# Searching among crystals that contain arsenic for a crystal with a chosen effective electron mass

This search looks among 12 crystals that contain arsenic for an effective electron mass of 0.25 mₑ within 0.02 mₑ. Each candidate is calculated in turn with WC in GPAW. Earlier calculations already provide minimum direct gap for all candidates, summarised in this table.

```
candidate        structure  minimum direct gap (eV)
BeCdSi2As4             I-4                     1.15
AlAs           zinc blende                     1.86
Al3AsP2               P3m1                     2.34
ScPdAs        half-Heusler                     0.62
Al4AsP3               Amm2                     1.31
Al4As3P               Amm2                     1.29
GaAlAs2                R3m                     0.78
SrAsH                  R3m                     1.53
Ga3As2P               P3m1                     0.66
Al2SbAs              P-4m2                     0.64
Al2Ga2SbAs2P          Aem2                     0.73
ZrCoAs        half-Heusler                     1.96
```

The choice of candidates draws on earlier results for crystals that contain arsenic, in which those with a larger minimum direct gap mostly show a larger effective electron mass. A first calculation on GaAlAs2 yields 0.06 mₑ. Too low. Next is BeCdSi2As4, whose minimum direct gap of 1.15 eV is larger, with a result of 0.24 mₑ. This crystal is the one that was looked for, and the search ends here.